The question for this entry: which of 11 crystals that contain titanium has a band gap of 2.61 eV, within 0.09 eV? We calculate the band gap with PBE+U in SIESTA 5.4.2, one candidate at a time. The following table collects the mean nearest-neighbour distance of the candidates from earlier calculations.

| candidate | structure | mean nearest-neighbour distance (Å) |
|---|---|---|
| Ba2CaTi3O9 | Cmm2 | 2.1201 |
| ZrHf2TiS8 | I-4 | 2.4512 |
| Ba2ZrTiO6 | Fm-3m | 2.2089 |
| Sr2HfTiO6 | P4/mmm | 2.1621 |
| Ti2CO6 | C222 | 1.5911 |
| ZrTiPb2O6 | Amm2 | 2.0936 |
| Ba2TiPbO6 | Amm2 | 2.1679 |
| ZrHf2TiO8 | C222 | 2.0354 |
| Sr3HfTi2O9 | P4/mmm | 2.1534 |
| TiGeO3 | cubic perovskite | 2.1107 |
| TiO2 | Pbcn | 1.9302 |

For crystals that contain titanium, earlier results show a band gap that is mostly smaller where the mean nearest-neighbour distance is larger. We let this guide which candidate to try. Our first calculation is for Ti2CO6: 3.24 eV. Too high. The next candidate is TiO2, with a larger mean nearest-neighbour distance of 1.9302 Å, and it gives 2.67 eV. This is within the tolerance, so the search ends with this crystal after two runs.